For SiGe5N8 (Pm), the strain along [001] under uniaxial stress is sought at which the maximum zone-centre phonon frequency without LO shift equals 914 cm⁻¹ to within 1 cm⁻¹. The runs use PET-OMat-S in UPET. Calculations can be done at -0.75, 0, +0.75 and +1.5 % and at no other setting.

A first calculation at 0 % yields 909 cm⁻¹. The value is too low. Since a single run does not show the direction, a second one follows at +0.75 % and gives 907 cm⁻¹. The direction of the last step was wrong. A run on the other side, at -0.75 %, gives 914 cm⁻¹. The result lies close enough to 914 cm⁻¹, so the search stops after three runs.

All runs described in this section are collected in the following table in the order they were carried out.

| strain (%) | max. phonon at Γ, no LO shift (cm⁻¹) |
|---|---|
| 0 | 909 |
| 0.75 | 907 |
| -0.75 | 914 |